Our question concerns PtS2 (CdI2 type): which share of S replaced by Sb yields a lattice parameter a of 3.64 Å within 0.01 Å? We proceed by running optB88-vdW calculations in CP2K. Calculations are available only at 0, 2.78, 5.56 and 8.33 %, so the answer has to be one of these settings.

At 0 %, the starting point, the result is 3.60 Å. Too low at the outermost setting: the remaining candidates all lie on one side. Moving to 5.56 %, we obtain 3.64 Å. The run at 5.56 % gives 3.64 Å and so meets the target. In total we needed two runs.